**Pressure required for a given mean nearest-neighbour distance of Ba2LaTaO6 (R-3)**

For Ba2LaTaO6 (R-3), the pressure is varied until the mean nearest-neighbour distance equals 2.1804 Å within 0.0030 Å. Each run uses PBE in Quantum ESPRESSO. Only the settings 0, 4, 8 and 16 GPa are accessible to the calculations.

Run 1 is made at 0 GPa. Result: 2.2010 Å. With the result too high, the search turns to the side indicated by physics: pressure usually brings the atoms closer together. Accordingly, 8 GPa is run next and returns 2.1640 Å. By a linear estimate through the last two points, the target lies at about 4.5 GPa. The next run uses 4 GPa and yields 2.1812 Å. The result matches 2.1804 Å within the tolerance. The search ends here.